# Which of the films that contain zirconium has the wanted work function

Among 10 films that contain zirconium, one with a work function of 4.10 eV is wanted. Results within 0.06 eV count as a match. The work function comes from PBEsol calculations in VASP, done for one candidate after another.

Earlier calculations provide the mean nearest-neighbour distance of all candidates. These values are listed below.

```
candidate	crystal structure	film	mean nearest-neighbour distance (Å)
ZrHfN2(10-10)	R-3m	3.7 Å	2.13
ZrTiNi2Si4(001)	–	10 Å, Zr at the surface	2.35
MgZrInRu(110)	P4mm	6.9 Å	2.75
ZrTaN2(010)	C2/m	7.6 Å	2.12
ZrTiNbN3(010)	Imm2	6.6 Å	2.11
Zr2Ni(101)	I4/mcm	8.0 Å	2.59
ZrAlMoN3(110)	I4mm	8.6 Å	2.04
ZrHfTi2N4(100)	I4/mmm	6.6 Å	2.12
RbZrFeAs2(100)	I-4m2	6.3 Å	2.68
Zr2TaC3(001)	I4/mmm	13.8 Å	2.21
```

Among films that contain zirconium, a larger mean nearest-neighbour distance mostly goes with a larger work function. This is known from earlier results. It helps us choose the next candidate.

1. I started with MgZrInRu(110). The calculation gives 4.24 eV.
2. Since the value is too high, the search moves to a smaller mean nearest-neighbour distance. The next candidate is Zr2Ni(101), with 2.59 Å. It gives 3.59 eV.
3. A linear estimate from the last two results gives a mean nearest-neighbour distance of about 2.72 Å. The closest remaining candidate is RbZrFeAs2(100), at 2.68 Å. Its result is 3.65 eV.

After three runs, no matching crystal was found. The search rule and the earlier results set the expected mean nearest-neighbour distance between 2.68 Å and 2.75 Å. However, no untried candidate has a mean nearest-neighbour distance in this interval. The nearest result belongs to MgZrInRu(110), with a value of 4.24 eV.